We search 17 crystals of space group R3 for a minimum direct gap of 3.06 eV, allowing 0.10 eV either way. One candidate at a time, the minimum direct gap is calculated with LDA in FLEUR MaX-R8.1. The atomic positions and cell shapes were relaxed in advance, using PBE.

Here is the mean atomic mass of each candidate, known before the search begins.

| candidate | mean atomic mass (u) |
|---|---|
| Li2TaNbO6 | 38 |
| AlIn3O6 | 47 |
| ScAlGa2O6 | 31 |
| LuAl2GaO6 | 39 |
| TaNbCu2O6 | 50 |
| ScAl2BiO6 | 40 |
| Li2TaSbO6 | 41 |
| Al2GaInO6 | 33 |
| MgGeSn2O6 | 43 |
| ScIn3O6 | 49 |
| ScAl2GaO6 | 26 |
| MgSn2PbO6 | 56 |
| GaIn3O6 | 51 |
| LuAlGa2O6 | 44 |
| Mg2TiSiO6 | 22 |
| Sc2AlBiO6 | 42 |
| AlBi3O6 | 75 |

Earlier results show that, for crystals of space group R3, the minimum direct gap is mostly smaller where the mean atomic mass is higher. This is the rule we use to pick candidates. The first candidate is AlBi3O6, and its minimum direct gap comes out at 2.46 eV. The result is below the target. We therefore move to a lower mean atomic mass and try GaIn3O6 (51 u), which gives 1.16 eV. GaIn3O6 did not behave as the rule of thumb suggested: its result moved away from the target. So the mean atomic mass is not the whole story, and we keep searching. We are too low, which points to a crystal with a lower mean atomic mass. With 26 u, ScAl2GaO6 fits, and it gives 4.10 eV. A linear estimate from the last two results suggests a mean atomic mass of roughly 35 u. Al2GaInO6, with 33 u, is the nearest candidate left, and its result is 3.03 eV. This is the crystal that meets the target, found after four runs.